Finding the right strain along [0001] under uniaxial stress for a target transverse strain in Mo2TeS3 (P3m1)

For Mo2TeS3 (P3m1), I searched for the strain along [0001] under uniaxial stress that sets its transverse strain to -0.057 %, within 0.010 %, using PET-OMat-S+D3(BJ) in UPET. I could only run the calculations at -1.5, -0.75, +0.75 and +1.5 %, so the answer has to come from those settings.

I started at -0.75 % and got 0.055 %. So far the value was too high. It is well established that a crystal that is stretched in one direction usually shrinks across it, so the next setting to try was +1.5 %, and it gave -0.092 %. The linear estimate from the last two runs is about +0.96 %. The nearest setting I can use is +0.75 %, which gives -0.051 %. This is within the tolerance, so the search is over.